## Searching crystals of four elements for a given transverse speed of sound

Here the task is to find, among 16 crystals of four elements, a crystal whose transverse speed of sound is 1.80 km/s, with a tolerance of 0.10 km/s. Each candidate is calculated separately with PBE, running VASP 6.6.1.

Earlier calculations give me the volume per atom for each candidate, as follows.

| candidate | structure | volume per atom (Å³) |
|---|---|---|
| SiGeSnO6 | P1 | 15.22 |
| Sc2AlBiO6 | R-3 | 12.67 |
| Ba2TaGaO6 | P4/mmm | 13.66 |
| Ru2Sb2TeS | P2_1 | 20.79 |
| Sc4AlInN6 | C2/m | 11.30 |
| YScAl2O6 | P-3m1 | 11.30 |
| ScAl2InN4 | I-4 | 12.77 |
| Mg3CdTe3S | Pmm2 | 31.56 |
| Ca2WSeO8 | I-4 | 13.26 |
| Li2AsPSe4 | P1 | 22.40 |
| CaSc2SnO6 | R-3 | 13.55 |
| YSc2In2N5 | C2/m | 12.79 |
| Zn5Te2SeS2 | I-4m2 | 24.38 |
| Ta2NbCN2 | Amm2 | 11.82 |
| Mg4Te2SeS | P3m1 | 29.43 |
| AlGaIn2Sb4 | P-4m2 | 33.23 |

Among crystals of four elements, a larger volume per atom has mostly gone with a lower transverse speed of sound in earlier results, so I let that steer the search.

1. I start with Sc2AlBiO6, whose transverse speed of sound comes out at 3.55 km/s.
2. Since the value lies above the target, I choose a crystal with a larger volume per atom. This is Zn5Te2SeS2 (24.38 Å³), which gives 2.30 km/s.
3. A straight line through the last two results puts the target at a volume per atom of about 29.06 Å³. Of the crystals left, Mg4Te2SeS comes nearest, at 29.43 Å³, and it gives 2.06 km/s.
4. The result is too high. The next candidate should have a larger volume per atom, so I take Mg3CdTe3S, with 31.56 Å³, and obtain 1.90 km/s.

The result lies within the tolerance of the target, which makes this the crystal I wanted.